Matching a wanted minimum direct gap among crystals that contain barium

Here the aim is to find, among 11 crystals that contain barium, one with a minimum direct gap of 2.3 eV, within 0.1 eV. The calculations use HSE06 in VASP and cover one candidate at a time. The structures used here come from an earlier relaxation with r2SCAN. The table below lists the mean atomic mass of each candidate. These values are already known.

| candidate | structure | mean atomic mass (u) |
|---|---|---|
| BaZrAl2O6 | P4/mmm | 37.9 |
| Ba3SrNi4O8 | Imm2 | 53.9 |
| Ba2LuSbO6 | Fm-3m | 66.7 |
| BaAgF3 | cubic perovskite | 60.4 |
| Ba2TiSiO6 | Fm-3m | 44.7 |
| Ba2SO | Pmma | 80.7 |
| BaCaSn2O6 | P4/mmm | 51.1 |
| BaMg2As2 | I4/mmm | 67.2 |
| BaSrSi | half-Heusler | 84.3 |
| BaSc2TiO6 | R32 | 37.1 |
| BaCuSb | P6_3/mmc | 107.5 |

The choice is guided by earlier results. For crystals that contain barium, those with a higher mean atomic mass mostly show a smaller minimum direct gap.

1. BaCuSb is the first candidate. Its minimum direct gap is 0.6 eV.
2. Since this is too low, Ba2SO is chosen next. Its mean atomic mass, 80.7 u, is lower. It gives 2.3 eV.

This crystal fits. Two runs were made in all.